**Going through crystals of two elements to hit a chosen density**

Out of 11 crystals of two elements, which one has a density of 21.35 g/cm³, within 0.30 g/cm³? We calculate density one candidate at a time with r2SCAN in the unnamed code. We start from the mean atomic mass of each candidate, which is already known:

| candidate | structure | mean atomic mass (u) |
|---|---|---|
| LiGa | Fd-3m | 38.3 |
| BeSe | zinc blende | 44.0 |
| CdS | R3m | 72.2 |
| AlCu | NiAs type | 45.3 |
| LaGa6 | Pm-3m | 79.6 |
| LaPd3 | Cu3Au type | 114.5 |
| Mg2Sb | antifluorite | 56.8 |
| BaSn2 | Pnma | 124.9 |
| GeSn | P2_1 | 95.7 |
| Pt3Ir | P-6m2 | 194.4 |
| NiRu3 | P-6m2 | 90.5 |

Here's a helpful pattern: among crystals of two elements, the mean atomic mass and the density tend to rise together. A higher mean atomic mass mostly means a higher density.

Our first calculation is for LaGa6, and it gives 4.70 g/cm³.

Since the result is below the target, we pick Pt3Ir with its higher mean atomic mass of 194.4 u. That gives 21.36 g/cm³.

This crystal fits, and the search ends after two runs.